Runs with PBE+D3(BJ) in GPAW are used to pin down the strain along [1-100] under uniaxial stress at which the volume per atom of Ga2SeS (P-6m2) equals 23.07 Å³, to within 0.03 Å³. Worth bearing in mind that runs are limited to -2, -1, 0, +1 and +2 %.

A first calculation at 0 % comes out at 23.18 Å³. -2 % was chosen next because stretching a crystal usually gives it more volume and the last value was too high. It comes out at 22.93 Å³. Drawing a straight line through the last two points puts the target near -0.9 %. We run the nearest available setting, -1 %, and get 23.06 Å³. This meets the target of 23.07 Å³ to within the tolerance, and the search ends.